Among 16 crystals that contain potassium, I am looking for one with a band gap of 1.6 eV, within 0.3 eV. I calculate the band gap one candidate at a time with HSE06@PBE in GPAW. The starting point was a set of structures relaxed earlier with LDA.

Here is the mean atomic mass of every candidate, known in advance.

| candidate | structure | mean atomic mass (u) |
|---|---|---|
| K2Se | P6_3/mmc | 52.39 |
| KTlTeCl6 | P4_2/mmc | 64.86 |
| CsK3Cl4 | Im-3m | 49.00 |
| KF | rock salt | 29.05 |
| KTlTeCl6 | F-43m | 64.86 |
| KLaO2 | R-3m | 52.50 |
| K2PtSe2 | Immm | 86.24 |
| K2S | antifluorite | 36.75 |
| K2SiF6 | Fm-3m | 24.47 |
| KNO3 | Pnma | 20.22 |
| KCl | CsCl type | 37.27 |
| K2PtSeS | Pmmn | 76.86 |
| K2Pb2Se5 | C2/c | 98.61 |
| KNa2BN2 | I4/mmm | 20.65 |
| K2SeBr6 | Fm-3m | 70.73 |
| K2TeCl6 | Fm-3m | 46.50 |

To choose the next candidate, I relied on earlier results for crystals that contain potassium: in these, a higher mean atomic mass mostly comes with a smaller band gap.

1. First I calculated K2SeBr6, and the band gap is 2.2 eV.
2. Above target, so the next candidate is K2PtSeS, with a higher mean atomic mass of 76.86 u. It gives 2.1 eV.
3. The value is above the target. I therefore chose K2PtSe2, with its higher mean atomic mass of 86.24 u, and got 2.0 eV.
4. Since the result is too high, I moved to K2Pb2Se5, whose mean atomic mass is higher at 98.61 u. The result is 1.5 eV.

This crystal meets the target of 1.6 eV, and I stopped the search here.